## Adjusting share of Al replaced by In to reach a chosen volume per atom in AlN (zinc blende)

The task was to determine at which share of Al replaced by In AlN (zinc blende) has a volume per atom of 12.608 Å³ to within 0.300 Å³. I answered it with PBEsol runs in the unnamed plane-wave code. I can only run calculations at the following settings: 0, 25, 50, 75 and 100 %.

The first run, at 75 %, gave 14.058 Å³.
The value is above the target. To find the direction, I tried 25 %, which gave 11.582 Å³.
From a straight line through the last two runs I expected the target near 46 %. The run at 50 %, the nearest setting, gave 12.764 Å³.
The result lies within the tolerance of the target, so no further runs are needed.